Which of 11 crystals of four elements has a formation energy of -1.3763 eV/atom, within 0.0900 eV/atom? This is found by calculations with r2SCAN in VASP 6.6.1, one candidate at a time. Values of mean nearest-neighbour distance from earlier calculations are available for all candidates. They are shown here.

| candidate | mean nearest-neighbour distance (Å) |
|---|---|
| Li2CdSnS4 (I-42m) | 2.43 |
| Sc9In2SnB3 (P-3m1) | 2.53 |
| YScInN3 (Imm2) | 2.30 |
| Sr3HfSn2S9 (Cmmm) | 2.63 |
| In4CdAs4S (R3m) | 2.60 |
| ZrHfGe2O8 (Amm2) | 1.93 |
| In5SbAs3P (Cm) | 2.63 |
| Y2SbTe2S (P-3m1) | 2.99 |
| Hf2Si2SO7 (Cm) | 1.74 |
| ZnSnAsP (R3m) | 2.46 |
| Mg2Zn5CdO8 (P1) | 1.98 |

Among crystals of four elements, a larger mean nearest-neighbour distance has mostly been found together with a higher formation energy. The choice of candidates is guided by this. First, Li2CdSnS4 is calculated. The result is -1.0254 eV/atom. The result is too high. A smaller mean nearest-neighbour distance is therefore sought. Mg2Zn5CdO8 is chosen (1.98 Å), and it gives -1.9064 eV/atom. By a linear estimate, a mean nearest-neighbour distance of about 2.25 Å is needed. The closest remaining candidate is YScInN3 (2.30 Å). The result is -1.3528 eV/atom. The crystal sought has therefore been found.